Finding the pressure that gives Mo2TeSe2S (P3m1) its wanted volume per atom

The task: find the pressure that gives Mo2TeSe2S (P3m1) a volume per atom of 19.311 Å³, within 0.100 Å³. We use PBE+D3(BJ) in GPAW. The available runs use 0, 2, 4, 6 and 8 GPa, and nothing lies in between.

The first run, at 0 GPa, gives 20.025 Å³.

So far the value is too high. We know that pressure lowers the volume per atom. This points to 2 GPa as the next setting, and it yields 19.346 Å³.

With this value inside the tolerance, no further run is needed.